## Search of crystals that contain indium for a given band gap

Which of 16 crystals that contain indium has a band gap of 1.407 eV, within 0.060 eV? The band gap is calculated with WC in SIESTA, one candidate at a time. The crystal structures were relaxed beforehand with PBEsol.

The candidates, with their known mean atomic mass:

| candidate | mean atomic mass (u) |
|---|---|
| In2CdSe4 (spinel) | 93.99 |
| Al2In2S5O (C2) | 45.99 |
| Nb2InC (P6_3/mmc) | 78.16 |
| Sc3In2N5 (C2/m) | 43.45 |
| InNi2Ag (F-43m) | 85.02 |
| LaYIn2O6 (P3m1) | 55.35 |
| AlInO3 (C2/m) | 37.96 |
| In7As2P5 (R3m) | 79.18 |
| GaInN2 (P3m1) | 53.14 |
| GaIn4P5 (R3m) | 68.39 |
| GaIn2N3 (P3m1) | 56.90 |
| YAl2InN4 (R3m) | 39.21 |
| AlGa2InP2N2 (Pm) | 46.40 |
| MnInGe (P4/nmm) | 80.80 |
| InCu2Ag (F-43m) | 87.45 |
| GaInSbAs (Pmm2) | 95.31 |

Among crystals that contain indium, those with a higher mean atomic mass have mostly had a smaller band gap in earlier results, and the choice of candidates follows this.

In7As2P5 comes first and gives 0.238 eV.

The result is too low, so Al2In2S5O follows, with a lower mean atomic mass of 45.99 u. It yields 0.693 eV.

Since the value is too low, the search moves to a lower mean atomic mass: AlInO3 (37.96 u), giving 2.386 eV.

By a straight line through the last two results, the target lies at a mean atomic mass of about 42.60 u. Sc3In2N5 (43.45 u) is nearest and yields 1.349 eV.

The result is within the tolerance, and this crystal is the one sought.